### Pressure as a control on the lattice parameter c of ReB2 (P6_3/mmc)

For ReB2 (P6_3/mmc), the question is which pressure yields a lattice parameter c of 7.4520 Å within 0.0020 Å. Calculations with r2SCAN, carried out in VASP, provide the answer. No settings other than 0, 2, 4 and 8 GPa were considered in the runs.

A first calculation at 0 GPa gives a value of 7.4715 Å.

The current value is too high, and the physics offers a clear guide here: pressure usually shortens the lattice parameters. Following this, the search turns to 4 GPa, where the value is 7.4519 Å. With the result now inside the tolerance, the search ends. It required two runs in all.